Which biaxial strain in the (100) plane gives PdIrGe (P4/nmm) a volume per atom of 16.04 Å³? The tolerance is 0.02 Å³. Runs with r2SCAN in VASP 6.6.1 settle this. Each run must use one of the settings -1, 0, +1 and +2 %.

A first calculation at 0 % yields 15.79 Å³. It is known that stretching a crystal usually gives it more volume. The value reached so far is too low. The next run therefore uses +2 %. Its result is 16.04 Å³. The result matches the target of 16.04 Å³ within the tolerance. The search stops after two runs.